**Adjusting the density of TaNbIr4Mo2Si4 (Pm) by varying the biaxial strain in the (001) plane**

The question here is which biaxial strain in the (001) plane gives TaNbIr4Mo2Si4 (Pm) a density of 13.26 g/cm³, to within 0.02 g/cm³. Calculations with PBEsol, run in VASP 6.6.1, are used to answer it. Calculations are available only at the following settings: -2.4, -1.6, -0.8 and 0 %.

At 0 %, the starting point, the calculation gives 13.02 g/cm³.

So far the result is too low. It is known that stretching a crystal usually lowers its density. The search therefore continues with −0.8 %, and the calculation returns 13.15 g/cm³.

Assuming a straight-line dependence through the last two runs, the target would be met at about −1.48 %. At −1.6 %, the nearest available setting, the result is 13.27 g/cm³.

This value satisfies the tolerance, so the protocol stops at this point.